I want to know at which biaxial strain in the (0001) plane the mean nearest-neighbour distance of CaMg2Sb2 (P-3m1) comes to 2.935 Å, within 0.001 Å. To find out, I run PBEsol calculations in Quantum ESPRESSO. For this question, I am limited to -0.5, 0, +0.5 and +1 %.

My first run is at 0 %. The result is 2.916 Å. My result is too low at this point. Since stretching a crystal usually moves its atoms apart, the next setting should be +0.5 %. It gives 2.925 Å. Fitting a straight line through the two latest runs, I estimate +1.06 %. At +1 %, the closest setting available, the value is 2.935 Å. That meets the tolerance, and the search is complete.